The aim here is to find the number of layers at which the band gap of MgBr2 (CdI2 type) reaches 4.549 eV within 0.010 eV, using PBE+D3(BJ) calculations in VASP. Runs are available at 1, 2, 3 and 4 layers and at no other settings, which means the setting in question can only be one of these.

The initial run is made at 3 layers and gives 4.625 eV. This is too high, and since one run alone does not show which way to go, a second run is made at 1 layer, giving 4.849 eV. That step led in the wrong direction, and a run on the opposite side, at 4 layers, yields 4.551 eV. This satisfies the tolerance, and the search is complete.